Finding the pressure that gives Li2P3 (C2/m) a target lattice parameter c

At which pressure does Li2P3 (C2/m) attain a lattice parameter c of 4.403 Å, within 0.010 Å? PBE+D3(BJ) calculations in VASP 6.6.1 address this. The accessible settings are limited to 0, 1.5, 3, 4.5 and 6 GPa.

Starting from 4.5 GPa, the result is 4.233 Å. Physical reasoning sets the next step: pressure usually shortens the lattice parameters. As the value is too low, the search continues at 1.5 GPa and obtains 4.341 Å. Next comes 0 GPa, the setting closest to the linear estimate of about -0.2 GPa. It gives 4.403 Å. Since this matches the target of 4.403 Å within the tolerance, no further runs are needed.